The question for V2Zn3O8 (Cmce) is at which biaxial strain in the (100) plane its density reaches 4.66 g/cm³, within 0.01 g/cm³. We answer it with SevenNet-0+D3(BJ) calculations in SevenNet. The settings available for runs are 0, +0.8, +1.6 and +2.4 %, and only those.

Our first run is at 0 %. It comes out at 4.76 g/cm³. So far the result is too high. We know that stretching a crystal usually lowers its density, so that points to +0.8 % as the next setting. It gives 4.73 g/cm³. The straight line through the two most recent runs hits the target around +2.67 %. At +2.4 %, the nearest available setting, we get 4.66 g/cm³. The search ends here, since this is within the tolerance. Total: three runs.